Which of 10 crystals of space group R-3m had a mean nearest-neighbour distance of 3.170 Å, within 0.040 Å? To find out, we calculated the mean nearest-neighbour distance of one candidate at a time, using PBEsol in VASP.

Before starting, we collected the known mean atomic mass of each candidate in a table.

```
candidate   mean atomic mass (u)
AlNi2Cu4Pt                  74.2
Bi3Sb2Te5                  150.8
YScN2                       40.5
InPb                       161.0
SnC                         65.4
Hf2Mo2CN3                   75.4
Cu3Au                       96.9
LaMg2Pd9                    95.4
YNbC2                       51.5
GdLuTe2                    146.9
```

From earlier results we knew that, for crystals of space group R-3m, the mean nearest-neighbour distance mostly rose with the mean atomic mass. So when we needed a larger mean nearest-neighbour distance, we looked at candidates with a higher mean atomic mass.

1. The first candidate was SnC, and its mean nearest-neighbour distance came out as 1.874 Å.
2. The result was below the target. We therefore picked InPb, with a higher mean atomic mass of 161.0 u, and got 3.389 Å.
3. A straight line through the last two results put the target at a mean atomic mass of about 147.2 u. Of the candidates left, GdLuTe2 came nearest (146.9 u), and it gave 3.003 Å.
4. Using a linear estimate from the last two results, we expected the target at a mean atomic mass of about 153.0 u. Among the remaining candidates, Bi3Sb2Te5 was nearest, at 150.8 u. It gave 3.157 Å.

Its result fell within the tolerance of the target, and we ended the search after four runs.